The aim is to find, among 12 crystals that contain boron, one with a minimum direct gap of 1.22 eV, within 0.20 eV. Candidates are calculated one by one with LDA in FLEUR. The structures used here come from an earlier relaxation with r2SCAN. The mean atomic mass of each candidate is already known and is listed below.

| candidate | structure | mean atomic mass (u) |
|---|---|---|
| B4SbAsP2 | Pmm2 | 37.73 |
| GaBAs2 | R3m | 57.59 |
| Ga3BP2N2 | P-4m2 | 38.74 |
| BPO4 | I-4 | 17.63 |
| B2PN | R3m | 16.65 |
| AlGaBN3 | P3m1 | 24.92 |
| BN | rock salt | 12.41 |
| InBN2 | P-4m2 | 38.41 |
| Al3BP2N2 | P-4m2 | 22.71 |
| Al2BAsP2 | I-4m2 | 33.61 |
| InCu2BSe4 | I-4 | 71.08 |
| B2AsP | P-4m2 | 31.88 |

In earlier results for crystals that contain boron, the minimum direct gap is mostly smaller when the mean atomic mass is higher. This is used to choose the next candidate.

Run 1 is AlGaBN3. Its minimum direct gap is 3.42 eV.

The result exceeds the target. Next is a crystal with a higher mean atomic mass, Ga3BP2N2 (38.74 u), which gives 0.26 eV.

From the last two points, a linear estimate points to a mean atomic mass of roughly 34.54 u. Al2BAsP2, with 33.61 u, is the nearest candidate left. Its result is 0.76 eV.

The straight line through the last two results reaches the target at a mean atomic mass of about 28.89 u, and B2AsP (31.88 u) is closest among those left. It gives 1.32 eV.

The target value 1.22 eV is met by this crystal, and the search stops.